# Screening crystals of space group Cm that contain sulfur for formation energy

This section identifies which of 13 crystals of space group Cm that contain sulfur has a formation energy of −0.4370 eV/atom, within 0.0400 eV/atom. The formation energy is calculated for one candidate at a time with LDA in CP2K.

From earlier calculations, the candidates have the following values of volume per atom.

| candidate | volume per atom (Å³) |
|---|---|
| Mg3ZnS4 | 21.46 |
| Cd4TeSeS2 | 27.29 |
| Zn2AlAgSO3 | 13.31 |
| GePbS3 | 23.37 |
| Ga2Se3S2 | 22.18 |
| TiSn3Te3SeS4 | 25.93 |
| Cd4TeS3 | 26.49 |
| In4Se3S | 27.41 |
| Ga4Se3S | 22.92 |
| TiSn2Se2S4 | 21.50 |
| Bi2Sb2Te5S | 30.89 |
| BiSb3Te3S3 | 27.21 |
| Al4Se3S | 23.19 |

The choice of candidates rests on a trend seen in earlier results for crystals of space group Cm that contain sulfur, where a larger volume per atom mostly comes with a higher formation energy.

The initial calculation, for GePbS3, yields −0.3249 eV/atom. The value lies above the target. The search therefore moves to Ga2Se3S2, with a smaller volume per atom of 22.18 Å³, and obtains −0.4092 eV/atom. This crystal thus meets the target of −0.4370 eV/atom within the tolerance and ends the search after two runs.